To see where the density of NiIr7 (C2/m) comes to 21.3 g/cm³ within 0.1 g/cm³, I varied the biaxial strain in the (100) plane and calculated each case with PBEsol in VASP. Any run I do has to be at one of -1.2, 0, +1.2 and +2.4 %, as no other settings are possible.

I began with +2.4 %, which gave 20.5 g/cm³. The last result was too low, and since stretching a crystal usually lowers its density, +1.2 % was the sensible next setting. That run gave 20.9 g/cm³. A straight line through the last two runs reaches the target at about 0.0 %. The nearest setting I could use was 0 %, and it gave 21.3 g/cm³. Close enough to the target, so I stopped here.